The question was at which share of Zr replaced by Nb the lattice parameter a of ZrN (rock salt) reaches 4.47 Å, within 0.01 Å. It was answered by calculations with HSE06 in the unnamed code. Calculations are restricted to the settings 0, 25, 50, 75 and 100 %, and no others can be run.

First, a run at 0 % was made, giving 4.56 Å. Since the first run already used an extreme setting and its value came out too high, the search could only continue in one direction. The next run was made at 25 %, which gave 4.52 Å. A straight line through the last two runs reaches the target at about 56 %. The nearest available setting, 50 %, was run next and gave 4.47 Å. The tolerance is met by this value, so the search was concluded.